A band gap of 2.618 eV, within 0.200 eV, is the target of this search among 9 crystals of space group R-3m that contain oxygen. For each candidate, the band gap is obtained from a separate PBE+D3(BJ) calculation in CP2K 2026.2. Relaxed structures from LDA served as input for the calculations reported here. The mean atomic mass of each candidate is already known and is listed in the following table.

| candidate | mean atomic mass (u) |
|---|---|
| BaSrCuBrO2 | 67 |
| Na2CdSe2O6 | 37 |
| Mg3CdPb2O8 | 52 |
| Cs2CdSe2O6 | 57 |
| K2CdSe2O6 | 40 |
| Ba2CuBrO2 | 75 |
| Sr2CuBrO2 | 58 |
| Rb2CdSe2O6 | 49 |
| MgCd3Pb2O8 | 65 |

Earlier results for crystals of space group R-3m that contain oxygen show that those with a higher mean atomic mass mostly have a smaller band gap. This is used to guide the choice of candidates.

The calculation of Cs2CdSe2O6 is carried out first and gives 4.095 eV. This result is above the target, so a crystal with a higher mean atomic mass is taken next: BaSrCuBrO2, whose mean atomic mass is 67 u. It gives 2.522 eV. This crystal is therefore accepted as the one looked for, and the search is concluded.